## A worked example: biaxial strain in its plane and the band gap of SbAsN2 (single layer)

For SbAsN2 (single layer), we look for the biaxial strain in its plane that gives a band gap of 1.822 eV (within 0.007 eV). Calculations with PBE in VASP 6.6.1 will tell us. Runs are possible at 0, +0.75, +1.5 and +2.25 %, and at no other setting.

Our starting point is 0 %. There the value is 1.853 eV. The first run sat at the edge of the available settings. Its result was too high, so every remaining candidate lies on one side. We try +1.5 % and get 1.772 eV. A linear estimate gives about +0.57 %. We pick +0.75 %, the closest available setting. The run gives 1.819 eV. This is close enough to the target of 1.822 eV. We stop here.